## Setting the lattice parameter a of PbSe (rock salt) through the share of Pb replaced by Na

The question here is at which share of Pb replaced by Na the lattice parameter a of PbSe (rock salt) reaches 6.1482 Å, within 0.0030 Å. I answered it with r2SCAN calculations in the unnamed plane-wave code. I should say that runs are possible at 0, 3.7, 6.25 and 12.5 % and at nothing in between.

At 3.7 %, the first calculation gave 6.1553 Å. This is above the target, but a single run doesn't show which way to move. A second run at 6.25 % gave 6.1465 Å. That meets the target within the tolerance, so there was no need to go further. In all, the search used two runs. Interpolating between the runs, exactly 6.1482 Å would be reached at about 5.76 %.